# Strain along [11-20] under uniaxial stress and the mean nearest-neighbour distance of Zr5CuSn3 (P6_3/mcm)

For Zr5CuSn3 (P6_3/mcm), the question was at which strain along [11-20] under uniaxial stress its mean nearest-neighbour distance would equal 2.792 Å, within 0.001 Å. It was answered with PBEsol calculations run in GPAW. The settings open to the runs were limited to -3, -2, -1 and 0 %.

At 0 %, the first result was 2.810 Å. The last value was too high. The next setting, -2 %, was taken from the side indicated by the fact that stretching a crystal usually moves its atoms apart, and the run gave 2.792 Å. This met the target within the tolerance. In all, two runs were made.